The aim was to find the share of P replaced by N that brings the Young's modulus of ZrP (rock salt) to 150 GPa, within a tolerance of 9 GPa, on the basis of PET-OMAD-S calculations carried out in UPET. Runs can be carried out only at 0, 25, 75 and 100 %, with no intermediate settings.

The search starts at 25 % with a result of 181 GPa. The result lies above the target. Because the direction of change is not yet known, a second run at 75 % was performed, which gives 268 GPa. The linear estimate based on the last two runs is about 7 %, and the closest setting that can be used, 0 %, gives 155 GPa. The result lies close enough to 150 GPa to fall within the tolerance, and no further runs are needed.